Nb2N (P-31m): setting the lattice parameter c through the choice of share of N replaced by C

To find the share of N replaced by C at which Nb2N (P-31m) has a lattice parameter c of 4.9235 Å (within 0.0004 Å), I ran a series of PBEsol calculations in VASP. Please keep in mind that only 0, 33.3, 66.7 and 100 % can be computed. Intermediate settings are not accessible.

At 33.3 %, the calculation gives 4.9286 Å.
That is too high, and a single run does not show which way to go, so the next run was at 66.7 %. It gave 4.9236 Å.
The result is within the tolerance, which ends the search after two runs.